# Screening crystals of space group Cmmm for a target Fermi velocity

The search covers 10 crystals of space group Cmmm, with the goal of a Fermi velocity of 3.5 ×10⁵ m/s within 0.1 ×10⁵ m/s. One candidate at a time is calculated with PBEsol, run in GPAW. Previous calculations supply the volume per atom of all candidates, as shown in the table below.

<table>
<tr><th>candidate</th><th>volume per atom (Å³)</th></tr>
<tr><td>Co2RhRu</td><td>11.894</td></tr>
<tr><td>TaCr</td><td>14.588</td></tr>
<tr><td>RhRu</td><td>13.873</td></tr>
<tr><td>Cu3Rh</td><td>12.114</td></tr>
<tr><td>NbSi</td><td>15.440</td></tr>
<tr><td>Ni3Pd</td><td>11.610</td></tr>
<tr><td>TaSi</td><td>15.431</td></tr>
<tr><td>ReW</td><td>15.163</td></tr>
<tr><td>TiAl3</td><td>15.934</td></tr>
<tr><td>VSi</td><td>12.719</td></tr>
</table>

Among crystals of space group Cmmm, a larger volume per atom has mostly gone together with a higher Fermi velocity in earlier results, and the search uses this as a guide. The first calculation, for TaSi, yields a Fermi velocity of 8.3 ×10⁵ m/s. Since the last result is too high, Ni3Pd is chosen next for its smaller volume per atom of 11.610 Å³. The calculation gives 2.4 ×10⁵ m/s. Joining the last two results with a straight line points to a volume per atom of about 12.322 Å³. Among those still untried, Cu3Rh (12.114 Å³) is nearest, and its result is 3.8 ×10⁵ m/s. A straight line through the last two results puts the target at a volume per atom of about 12.006 Å³. Of the candidates left, Co2RhRu (11.894 Å³) comes nearest, and it gave 3.5 ×10⁵ m/s. Its result matches the target of 3.5 ×10⁵ m/s within the tolerance, so the search stops after four runs with this crystal.